Finding a crystal with a target band gap among crystals that contain sulfur

Suppose we need a crystal with a band gap of 1.005 eV, within 0.100 eV, and we have 12 crystals that contain sulfur to choose from. The band gap is calculated with PW91 in GPAW, one candidate at a time. The structures used here were not relaxed with the same method but had been relaxed beforehand with LDA.

We already know the mean atomic mass for all candidates, and it is listed below.

| candidate | structure | mean atomic mass (u) |
|---|---|---|
| GaIn3S4 | I-42m | 68 |
| In2Au2Se3S | C2 | 112 |
| Zn2GeS4 | I-42m | 47 |
| NaTaSO2 | P4/mmm | 54 |
| SeS | P4/mmm | 56 |
| Li2In2Se3S | C2 | 64 |
| NaAu3S2 | Fd-3m | 113 |
| FeAsS | P2_1/c | 54 |
| ZnCdHgS3 | Imm2 | 79 |
| CdPbS2 | P3m1 | 96 |
| K3NaS2 | Fd-3m | 34 |
| NaLi3S2 | Fd-3m | 18 |

A helpful pattern comes from earlier results for crystals that contain sulfur: when the mean atomic mass is higher, the band gap is mostly smaller. We use this to decide where to look.

For Li2In2Se3S, the first candidate, the result is 1.857 eV. To bring the value down toward the target, we pick a crystal with a higher mean atomic mass, namely CdPbS2 with 96 u. It yields 1.067 eV. With this result we have found the crystal we were after, and no further calculations are needed. In total, the search for 1.005 eV took two runs.